Finding a crystal with a set ionisation energy among films with (11-20) faces

The search covers 10 films with (11-20) faces, looking for an ionisation energy of 5.58 eV within 0.05 eV. I calculated the ionisation energy for one candidate at a time, with PBE+D3(BJ) in SIESTA. The structures were not relaxed with the same method. That step had been done with PBEsol beforehand. The table below lists the band gap for each candidate, as known from earlier calculations.

| candidate | crystal structure | film | band gap (eV) |
|---|---|---|---|
| HgCdTe2(11-20) | P3m1 | 4.6 Å | 2.31 |
| Al4Ga2Sb3P3(11-20) | – | 9 Å, P at the surface | 0.67 |
| GaInSb2(11-20) | P3m1 | 8.9 Å | 1.03 |
| Cd2AsBr(11-20) | P3m1 | 6.7 Å | 1.25 |
| MgZnO2(11-20) | R3m | 8.1 Å | 2.08 |
| MgZnSeS(11-20) | R3m | 4.0 Å | 3.07 |
| Al5Sb4As(11-20) | R3m | 4.3 Å | 1.54 |
| Cs2SnF6(11-20) | P-3m1 | 9.4 Å | 5.12 |
| Ga2AsP(11-20) | P3m1 | 3.9 Å | 1.93 |
| LiAlO2(11-20) | R-3m | 14.0 Å | 3.70 |

Among films with (11-20) faces, a larger band gap has mostly gone with a higher ionisation energy in earlier results. I used that to guide the choice.

1. The first candidate is Cd2AsBr(11-20), and its ionisation energy comes out at 5.20 eV.
2. Since the value falls short, the next candidate is Ga2AsP(11-20), whose band gap of 1.93 eV is larger. The result is 5.55 eV.

That is close enough to 5.58 eV, so the search stops with this crystal.